The target is a band gap of 3.30 eV for ZrTi3O8 (C222), within 0.01 eV. We calculate with HSE03 in the unnamed code to locate the biaxial strain in the (010) plane that gives it. Before these calculations, we relax the crystal structures with PBE. Runs are available at 0, +0.8, +1.6 and +2.4 % and at no other setting.

Our first run uses +2.4 % and returns 3.27 eV. Because the first run sits at an extreme setting and falls short of the target, every remaining candidate lies on one side of it. The next run uses +0.8 % and yields 3.41 eV. Because +0.8 % and +2.4 % give values on either side of the target, we calculate at +1.6 %, between them. It gives 3.34 eV. No available setting meets the tolerance. The neighbouring settings +1.6 % and +2.4 % bracket the target of 3.30 eV, yet both miss it. Of the two, +2.4 % comes closest at 3.27 eV. Linear interpolation places the target at about +2.06 %.

The table below lists every run described above, in the order we carry them out.

\begin{tabular}{lr}
\hline
strain (\%) & band gap (eV) \\
\hline
2.4 & 3.27 \\
0.8 & 3.41 \\
1.6 & 3.34 \\
\hline
\end{tabular}